**A crystal with a set effective hole mass, sought among crystals of space group P3m1**

Which of 16 crystals of space group P3m1 has an effective hole mass of 1.94 mₑ, to within 0.07 mₑ? To answer this, the effective hole mass is calculated for one candidate at a time, with rSCAN in VASP 6.6.1.

The table below lists the band gap of each candidate, taken from earlier calculations.

| candidate | band gap (eV) |
|---|---|
| CaZnSe2 | 1.77 |
| MgZnSeS | 2.49 |
| GaAlN2 | 3.42 |
| Ga3As2P | 1.25 |
| Al3SbAs2 | 1.04 |
| MgZnSe2 | 2.21 |
| HgSiPN | 0.34 |
| ScAl2InN4 | 2.15 |
| LaScO3 | 3.95 |
| In3As2P | 0.30 |
| AlIn2N3 | 0.74 |
| LaBiTe2F2 | 1.24 |
| Y3Al2BN6 | 2.04 |
| ScIn2N3 | 1.03 |
| LaAlO3 | 2.82 |
| TiSi2GeO8 | 4.92 |

Earlier results for crystals of space group P3m1 show that those with a larger band gap mostly have a larger effective hole mass. This guides the choice of the next candidate. Starting with Ga3As2P, we obtain an effective hole mass of 0.15 mₑ. As the result lies below the target, the next choice is TiSi2GeO8, with a larger band gap of 4.92 eV. It gives 1.91 mₑ. Since this agrees with 1.94 mₑ, the crystal sought has been found, after two runs.